## A crystal with the wanted minimum optical phonon frequency among crystals that contain silicon

Which of the 10 crystals that contain silicon has a minimum optical phonon frequency of 59 cm⁻¹, give or take 5 cm⁻¹? I checked one candidate at a time with GFN1-xTB calculations in tblite. I have listed the bulk modulus for every candidate below, as known from earlier calculations.

```
candidate  structure  bulk modulus (GPa)
SiGeSn3          R3m               63.69
Si5Sn3          Cmm2               73.12
Si3Sn            R3m               73.57
Si8GeC          Imm2              101.15
ZrSi4GeN8        R3m              210.05
Si6GeSn          R3m               82.30
Si5Ge8Sn3         Cm               72.81
Si2GeSn3        P3m1               67.50
ZrSi5N8         R-3m              227.07
Si5Sn2Pb        Cmm2               69.19
```

To choose, I relied on what earlier results show for crystals that contain silicon: where the bulk modulus is higher, the minimum optical phonon frequency is mostly higher too.

1. Starting with Si8GeC, I got a minimum optical phonon frequency of 82 cm⁻¹.
2. With the result too high, Si5Sn3 came next because of its lower bulk modulus (73.12 GPa). It gave 37 cm⁻¹.
3. Going by a straight line through the last two results, a bulk modulus of about 86.82 GPa should hit the target. That made Si6GeSn, with 82.30 GPa, the next choice, and it gave 60 cm⁻¹.

This one fits, and the search ended after three runs.